**Biaxial strain in the (110) plane and the density of CaMnBi2 (P4/nmm)**

For CaMnBi2 (P4/nmm), the biaxial strain in the (110) plane is varied until the density reaches 8.30 g/cm³, within 0.02 g/cm³. Each value comes from PBEsol in VASP. Settings available for runs: -3, -2, -1 and 0 %. Intermediate values are not covered.

At 0 %, the calculation gives 8.18 g/cm³. The current result is too low, and stretching a crystal usually lowers its density. The search therefore moves to -1 % and obtains 8.31 g/cm³.

This is within the tolerance, so the search ends. The runs suggest, by interpolation, that exactly 8.30 g/cm³ lies at about -0.92 %.